# Which of the crystals of space group P3m1 has the wanted bulk modulus?

Using UPET with PET-OMAD-S, candidates from 13 crystals of space group P3m1 are calculated one by one until the bulk modulus matches 144.0 GPa within 8.0 GPa. The table below lists the formation energy of every candidate, taken from earlier calculations.

| candidate | formation energy (eV/atom) |
|---|---|
| ZnHg3Se4 | -0.30 |
| Mg2BeAsP | -0.43 |
| TiNbAlC | -0.68 |
| In3Sb2As | -0.10 |
| ZrNbCN | -1.20 |
| AlGa3P4 | -0.44 |
| Nb2MoCN2 | -0.73 |
| In3SbPN | 0.14 |
| NbSiGeC | 0.14 |
| TaVN | -0.98 |
| TaNb3Si2C6 | 0.04 |
| Ag2ICl | -0.34 |
| Si4Ge7Sn5 | 0.10 |

For crystals of space group P3m1, the formation energy and the bulk modulus mostly move in opposite directions in earlier results, with a higher formation energy going with a lower bulk modulus. The choice below follows this.

Starting with In3Sb2As, the result is 44.6 GPa. With the value below the target, TiNbAlC is chosen for its lower formation energy of -0.68 eV/atom. It yields 146.0 GPa. Here the search ends, since this is the crystal we wanted.